Finding the biaxial strain in the (010) plane that gives Sr2SnS4 (Ama2) a target mean nearest-neighbour distance

At what biaxial strain in the (010) plane does Sr2SnS4 (Ama2) reach a mean nearest-neighbour distance of 2.562 Å, within 0.002 Å? I worked it out with PBEsol calculations in VASP. My runs are limited to -2.4, -1.2, 0, +1.2 and +2.4 %, with nothing in between.

I started at 0 % and got 2.541 Å. So far the value is too low. We know that stretching a crystal usually moves its atoms apart, so the next setting I tried was +2.4 %. It gave 2.561 Å. That meets the target within the tolerance, after two runs.